The aim is to identify, among 12 crystals that contain lanthanum, a crystal whose bulk modulus is 89.6 GPa within 5.0 GPa. Calculations with SevenNet-0 in SevenNet are performed on one candidate at a time.

The formation energies of the candidates are known from previous calculations and are given below.

```
candidate          structure  formation energy (eV/atom)
La3TiAl2O9             P-3m1                      -3.290
La2ScAlO6                R-3                      -3.441
LiLaSb2               P4/nmm                      -0.924
La2ScInO6             P2_1/c                      -3.065
LaFeGe                 P-62m                      -0.390
La3TiAl2O9              Cmmm                      -3.292
La2ScTiO6             P4/mmm                      -3.299
LaFeS3      cubic perovskite                      -1.161
La4PClO4                C2/m                      -2.978
La2AlRuO6                R-3                      -2.700
La2ScAlO6               C2/m                      -3.442
La2CuS4               I4/mmm                      -1.569
```

The choice of candidates rests on earlier findings for crystals that contain lanthanum, according to which their formation energies and bulk moduli mostly vary in opposite directions. The search begins with La2ScAlO6 (R-3), for which the calculation gives 158.3 GPa. Because this value is above the target, the next calculation concerns La2CuS4, whose formation energy is higher, at -1.569 eV/atom. It returns 87.1 GPa. The value lies within the tolerance of the target, and the crystal sought has been identified after two runs.